Of 14 crystals of space group Cmmm, I want the one whose bulk modulus is 97.17 GPa, within 9.00 GPa. Calculations with PET-OMAD-S in UPET are done for one candidate at a time.

For each candidate, the table below lists the mean nearest-neighbour distance from earlier calculations.

| candidate | mean nearest-neighbour distance (Å) |
|---|---|
| LuYOs4Si4 | 2.5294 |
| Re2MoO9 | 1.8714 |
| TiAl8CuRh2 | 2.5552 |
| NbMo5 | 2.7072 |
| TaVAl6 | 2.6650 |
| TaV3C4 | 2.0823 |
| Sn4TeSeS2 | 2.9420 |
| YVAl6 | 2.7350 |
| W2MoSe9 | 2.4479 |
| Hf4C3N | 2.2861 |
| Cs2Sn2BrCl5 | 2.9632 |
| Rb6BrCl5 | 3.3757 |
| Pb3SeS2 | 2.9627 |
| VWO4 | 1.9319 |

For crystals of space group Cmmm, earlier results suggest that a larger mean nearest-neighbour distance mostly goes with a lower bulk modulus, and the choice of candidates follows this. I start with Rb6BrCl5, which gives 19.11 GPa. That is too low, so the next candidate should have a smaller mean nearest-neighbour distance: Cs2Sn2BrCl5, with 2.9632 Å. It gives 23.89 GPa. Too low, so I pick TaVAl6, whose mean nearest-neighbour distance is smaller at 2.6650 Å. Its result is 127.42 GPa. The last two results, on a straight line, call for a mean nearest-neighbour distance near 2.7521 Å. YVAl6 comes closest with 2.7350 Å and gives 93.98 GPa. That matches the target of 97.17 GPa, and the search stops after four runs.